The question is this. At which strain along [100] under uniaxial stress does the mean nearest-neighbour distance of YbSi (Cmcm) reach 2.7251 Å, within 0.0006 Å? We answer it with calculations using PBEsol in VASP. Not every setting can be computed. The runs are limited to -0.8, 0, +0.8 and +1.6 %.

The search begins at 0 %, and this run gives 2.7168 Å.
Here the result is too low. Since stretching a crystal usually moves its atoms apart, we can tell where to look rather than guess. The next run uses +0.8 %, and it yields 2.7210 Å.
A linear estimate from the last two runs puts the target at about +1.58 %. The closest setting we can use is +1.6 %, and it gives 2.7252 Å.
That is close enough to 2.7251 Å, and we can stop here.